The aim is to find which of 9 films that contain gallium has an ionisation energy of 4.03 eV, to within 0.06 eV. The ionisation energy is calculated for one candidate at a time with optB88-vdW in CP2K 2026.2. The geometries used here are not relaxed with the same method as the properties. They come from an earlier relaxation with PBE. The candidates and their band gap, as obtained in earlier calculations, are tabulated below.

```
candidate,crystal structure,film,band gap (eV)
AlGaIn2N4(11-20),P3m1,8.4 Å,0.73
Al3Ga2SbAs4(11-20),R3m,8.2 Å,1.05
K3GaP2(110),C2/c,21.8 Å,0.99
VGaC2(10-10),P6_3mc,8.6 Å,0.16
GaAs(110),zinc blende,10.2 Å,0.79
AlGa4As5(11-20),R3m,4.1 Å,1.64
Ga2PN(11-20),R3m,3.6 Å,2.17
AlGaB2N4(11-20),P3m1,7.2 Å,2.07
Al4GaSbAs4(11-20),R3m,4.1 Å,1.83
```

The choice is guided by earlier results for films that contain gallium, in which a larger band gap usually accompanies a higher ionisation energy.

1. The first candidate is Ga2PN(11-20), whose ionisation energy comes out at 5.88 eV.
2. Since the result is above the target, AlGaIn2N4(11-20) is chosen next for its smaller band gap of 0.73 eV. Its result is 5.59 eV.
3. With the value above the target, a candidate with a smaller band gap is needed, and VGaC2(10-10) (0.16 eV) gives 4.02 eV.

The result is within tolerance of the target, which identifies this as the crystal sought.